**Determination of the share of Pt replaced by Pd that yields a target lattice parameter c in PtGe (Pnma)**

The target is a lattice parameter c of 6.206 Å for PtGe (Pnma), within 0.006 Å. The corresponding share of Pt replaced by Pd is located by a sequence of PBEsol calculations in VASP. The available runs are restricted to 0, 25, 50, 75 and 100 %, and no intermediate settings can be computed.

The initial run is made at 25 % and yields 6.110 Å. This is below the target. To establish which way the value changes, a second run is made at 0 %, with the result 6.085 Å. The change moved the value away from the target. The next run is therefore made on the other side, at 50 %, and yields 6.135 Å. Since the last step moved towards the target without reaching it, the setting is advanced further, to 100 %, where the value is 6.203 Å. This value meets the target of 6.206 Å within the tolerance, and no further run is needed.